Finding the pressure that gives BeSe (zinc blende) a wanted elastic constant C11

At which pressure does the elastic constant C11 of BeSe (zinc blende) reach 178.60 GPa, within 2.00 GPa? To answer this, calculations with PBEsol in VASP 6.6.1 are run at several settings. In answering it, we can draw only on calculations at 0, 4, 8 and 12 GPa, the settings at which runs are possible.

The search opens with a run at 0 GPa, and the result is 130.73 GPa. An extreme setting was used for the first run, and the value it produced is too low. This leaves settings on one side only, and the natural next step is 8 GPa. That run gives 163.23 GPa. Drawing a straight line through the two latest results, we expect the target near 11.8 GPa. We therefore run at 12 GPa, the closest setting available, and obtain 178.05 GPa. The result is close enough to the target value of 178.60 GPa to fall within the tolerance, and the search is complete after three runs.

For reference, every run discussed so far is collected in the following table, in the order in which it was carried out.

```
pressure (GPa)  C11 (GPa)
0                  130.73
8                  163.23
12                 178.05
```